Aim: find the biaxial strain in the (0001) plane at which Zn3TeSeS (P3m1) has an in-plane stress of 1.6 GPa, within 0.2 GPa. Calculations with PBE in VASP 6.6.1. Available settings for the runs: -1.5, -0.75, +0.75 and +1.5 %. No other values can be run.

Run 1, at +0.75 %, gives 0.8 GPa. With the value too low, +1.5 % is taken next, since more stretching needs more tensile stress. Obtained: 1.6 GPa. The run at +1.5 % gives 1.6 GPa, which meets the target. Runs made: two runs.